## Finding the biaxial strain in the (001) plane at which ZrCuSi2 (P4/nmm) reaches a target volume per atom

The question is which biaxial strain in the (001) plane gives ZrCuSi2 (P4/nmm) a volume per atom of 15.15 Å³, with a tolerance of 0.03 Å³. PET-MAD-S 1.6 calculations in UPET settle it. The available settings are -3, -2, -1 and 0 %. No other setting can be run.

At -3 %, the first calculation gives 14.99 Å³.

It is known that stretching a crystal usually gives it more volume. Because the current value is too low, the next run used -2 % and obtained 15.16 Å³.

This is within the tolerance. The search is complete after two runs.

Between the runs, interpolation puts exactly 15.15 Å³ at about -2.06 %.